Which strain along [001] under uniaxial stress gives CoNiCu4Sn2 (Amm2) the wanted volume per atom

For CoNiCu4Sn2 (Amm2), the strain along [001] under uniaxial stress giving a volume per atom of 13.799 Å³ within 0.010 Å³ is sought by calculation (PBE, GPAW). Available settings for the runs: -2.4, -1.2, 0, +1.2 and +2.4 %. No other values can be run.

Run 1, at 0 %, gives 13.861 Å³. Current value: too high. Since stretching a crystal usually gives it more volume, the next setting is −1.2 %. Result: 13.802 Å³. The target was 13.799 Å³, and this result is within tolerance. Done.